## Finding the pressure that gives BaMnSb2 (I4/mmm) a chosen density

The aim is to set the pressure so that BaMnSb2 (I4/mmm) reaches a density of 6.26 g/cm³, to within 0.06 g/cm³. Calculations with PET-OMat-S in UPET 0.3.1 are used for this. Calculations can be run at 0, 2, 4 and 8 GPa, and at no other setting.

We start at 0 GPa. The result is 5.92 g/cm³. The current value is too low. It is known that pressure raises the density. This points towards 4 GPa, which gives 6.57 g/cm³. From the last two runs, a linear estimate gives roughly 2.1 GPa. The closest setting we can use is 2 GPa. There the value is 6.28 g/cm³. This meets the target of 6.26 g/cm³. We stop here.